The aim was a minimum direct gap of 3.306 eV for Zr3HfO8 (Pmmm), to within 0.005 eV, by adjusting the pressure. The calculations used optB88-vdW in SIESTA 5.4.2. Runs are possible at 0, 3, 6 and 9 GPa and at no other settings.

At 0 GPa, the calculation gives 3.271 eV. An extreme setting was used first, and the value it produced is too low. The remaining options are all on one side, so the next run is at 6 GPa, with the result 3.335 eV.

Linearly, the target would be reached at about 3.3 GPa. The nearest setting available is 3 GPa, and it yields 3.304 eV. With the result inside the tolerance, the search stops at this point.